Strain along [001] under uniaxial stress needed for a given density in Ta7WSi2C6 (Cm)

The aim is to find the strain along [001] under uniaxial stress at which Ta7WSi2C6 (Cm) has a density of 12.778 g/cm³, within 0.007 g/cm³. Method: PBE in GPAW. The search is limited to -1.6, -0.8, 0, +0.8 and +1.6 %, as runs at other settings are not possible.

First run: -0.8 %, result 12.872 g/cm³. The current value is too high. It is known that stretching a crystal usually lowers its density. This points to 0 %, and the run there gives 12.836 g/cm³.

A linear estimate from the last two runs puts the target near +1.29 %. The closest setting, +1.6 %, gives 12.777 g/cm³. The result lies within the tolerance, so no further run is needed.